The question is at what biaxial strain in the (010) plane the strain normal to the plane of HfAlGaMoO8 (Cm) reaches 1.07 %, to within 0.20 %. It is answered by calculations with vdW-DF-C09 in SIESTA 5.4.2. We can run at -2.4, -1.2, +1.2 and +2.4 % and at no other settings.

Starting at +1.2 %, the result is -0.72 %. Current result too low. Physically, a crystal that is stretched in a plane usually gets thinner across it. That points towards -2.4 %, which returns 1.58 %. On a straight line through the last two results, the target would lie at about -1.6 %. The nearest setting to hand is -1.2 %. It gives 0.77 %. Search ends without a match. The target of 1.07 % falls between the results for -2.4 % and -1.2 %, adjacent settings, and both miss by more than the tolerance. Best available: -1.2 %, giving 0.77 %. Linear interpolation puts the target at roughly -1.6 %.

For the record, every run described above, oldest first:

```
strain (%),normal strain (%)
1.2,-0.72
-2.4,1.58
-1.2,0.77
```